This search determined the biaxial strain in the (10-10) plane at which the maximum atomic spin moment of FeNiO3 (R-3) equalled 1.270 μB within 0.010 μB, using PBE in Quantum ESPRESSO 7.5. The available settings were limited to -1, 0, +1 and +2 %, and no runs were made at other values.

The run at -1 % came first and gave 1.200 μB. At the outermost setting, the first run had returned a value below the target. The search continued on the one remaining side with 0 %, which gave 1.234 μB.

From the last two runs, a linear estimate placed the target at roughly +1.1 %. The nearest setting available was +1 %, which gave 1.266 μB. The target of 1.270 μB was thereby met within the tolerance, and the search ended after three runs.

Each of the runs described above appears in the table below, in the order in which it was made.

\begin{tabular}{lr}
\hline
strain (\%) & max. spin moment of an atom (μB) \\
\hline
-1 & 1.200 \\
0 & 1.234 \\
1 & 1.266 \\
\hline
\end{tabular}